I searched for the pressure at which the density of ZnO (zinc blende) is 6.3 g/cm³, give or take 0.1 g/cm³, using rigid-ion Morse in LAMMPS. Runs are possible at 0, 5, 10 and 15 GPa and at no setting in between.

I started at 0 GPa, which gave 5.8 g/cm³. With the current value too low, and given that pressure raises the density, the sensible next step was 10 GPa. It produced 6.1 g/cm³.

Drawing a straight line through the last two results puts the target near 16.7 GPa, so I went to the closest setting, 15 GPa, and got 6.3 g/cm³. Since that falls inside the tolerance, no further runs were needed. In total it took three runs.

For reference, here are all of these runs in a table, in the order they were done.

<table>
<tr><th>pressure (GPa)</th><th>density (g/cm³)</th></tr>
<tr><td>0</td><td>5.8</td></tr>
<tr><td>10</td><td>6.1</td></tr>
<tr><td>15</td><td>6.3</td></tr>
</table>